Aim: find the pressure at which Ge3Te2Se (C2/m) has a mean nearest-neighbour distance of 2.861 Å (tolerance 0.003 Å). Method: r2SCAN, run in GPAW 26.7.0. We are restricted to 0, 1, 2, 3 and 4 GPa. Any other setting cannot be run.

Starting at 0 GPa gives 2.876 Å.

The result is too high, and pressure usually brings the atoms closer together. Moved to 2 GPa accordingly, which gives 2.846 Å.

The last two runs, joined by a straight line, meet the target at roughly 1.0 GPa. Using 1 GPa, the nearest available, gives 2.861 Å.

Inside the tolerance, so search finished. Total: three runs.